### A target effective hole mass among crystals of space group Imm2

Which of the 10 crystals of space group Imm2 has an effective hole mass of 0.456 mₑ, within 0.060 mₑ, is found by calculating candidates in turn with GLLB-SC in GPAW 26.7.0. The geometries come from an earlier relaxation with PBEsol.

Earlier calculations give the band gap for each candidate, as listed below.

| candidate | band gap (eV) |
|---|---|
| Ga5SbAs4 | 0.35 |
| Si7Sn3 | 0.60 |
| B3P2N | 1.03 |
| ZnSiO3 | 4.64 |
| Cd3Te2S | 1.32 |
| ZrHfTi2O8 | 4.56 |
| Al2GaAs3 | 2.43 |
| Zn2BeSeS2 | 4.26 |
| ZnCdHgTe3 | 0.78 |
| As3N5 | 2.17 |

In earlier results for crystals of space group Imm2, the band gap and the effective hole mass mostly rise together: a larger band gap, a larger effective hole mass. This trend guides the search among the candidates.

First candidate: ZrHfTi2O8, with 2.018 mₑ.

Too high. Next is a crystal with a smaller band gap, namely ZnCdHgTe3 (0.78 eV), which gives 0.122 mₑ.

The linear estimate from the last two results is a band gap of about 1.45 eV. The closest remaining candidate is Cd3Te2S, at 1.32 eV, which gives 0.233 mₑ.

A straight line through the last two results puts the target at a band gap of about 2.40 eV. Of the remaining candidates, Al2GaAs3 comes nearest (2.43 eV). It gives 0.230 mₑ.

For Al2GaAs3, the value moved away from the target. This shows that the band gap is not the only factor. We continue. Since the value is below the target, we move to a larger band gap and take Zn2BeSeS2, whose band gap is 4.26 eV. The result is 0.438 mₑ.

With 0.438 mₑ, Zn2BeSeS2 fulfils the condition after five runs.